An effective hole mass of 1.011 mₑ, within 0.010 mₑ, is targeted for As4Se4I2BrCl (single layer) by varying the strain along a shortest lattice vector under uniaxial stress. All runs were made in VASP with TPSS. Structural relaxation was done separately with PBEsol, and the relaxed structures were used as input. Apart from 0, +0.75, +1.5 and +2.25 %, no settings are accessible to the runs.

Starting at +2.25 %, the result is 1.150 mₑ. A result that is too high at the edge of the range leaves only one direction open. Accordingly, +0.75 % was chosen next, giving 1.016 mₑ. This falls within the tolerance, so the search is complete after two runs.